The aim is to find the pressure at which ZrHf (WC type) has a density of 10.00 g/cm³, to within 0.02 g/cm³. Calculations use PBE in SIESTA 5.4.2. Only the settings 0, 1.5, 3 and 4.5 GPa can be used.

A first calculation at 4.5 GPa yields 10.14 g/cm³. The value so far is too high. Since pressure raises the density, the next setting is 1.5 GPa. It gives 9.88 g/cm³. From a straight line through the last two points, the target lies at about 2.9 GPa. The run at 3 GPa gives 10.01 g/cm³. This value is within the tolerance of the target. The search took three runs in total.